The mean nearest-neighbour distance of RbAlO2 (Fd-3m) should come to 2.125 Å, within 0.001 Å. I searched for the biaxial strain in the (111) plane that does this, using PBEsol in GPAW. The calculations can only be done at -1.6, -0.8, 0, +0.8 and +1.6 %, so those are the values to pick from.

At +1.6 %, the result was 2.151 Å. We are too high at this point. It is known that stretching a crystal usually moves its atoms apart. That points to +0.8 %, which gives 2.149 Å. The step helped but fell short. So I went further, to 0 %. That gave 2.148 Å. The value moved the right way but didn't get there. So I pushed on to −0.8 %, which gave 2.136 Å. A straight line through the last two runs reaches the target at about −1.53 %. The nearest available setting is −1.6 %. It gave 2.125 Å. This lies within the tolerance of the target. The search took five runs.